### The volume per atom of HfTaAlC (P-3m1) as a function of strain along [0001] under uniaxial stress

Goal: a volume per atom of 15.41 Å³ for HfTaAlC (P-3m1), within 0.02 Å³, by choice of strain along [0001] under uniaxial stress. The runs are done with PBE in VASP. The choice of settings is limited to -2.4, -1.2, 0, +1.2 and +2.4 %.

At 0 %, the first calculation yields 15.55 Å³.

It is known that stretching a crystal usually gives it more volume. The value so far is too high, so the next run uses -2.4 %, with a result of 15.35 Å³.

The last two runs define a line that meets the target near -1.7 %. Running at -1.2 %, the nearest setting, gives 15.45 Å³.

Both neighbouring settings, -2.4 % and -1.2 %, miss the tolerance, although the target of 15.41 Å³ lies between their results. The search therefore reports -1.2 % as the closest, with 15.45 Å³. Interpolating linearly between the two results gives an estimate of about -1.7 %.

For reference, the runs described so far appear below in the order they were made.

| strain (%) | volume per atom (Å³) |
|---|---|
| 0 | 15.55 |
| -2.4 | 15.35 |
| -1.2 | 15.45 |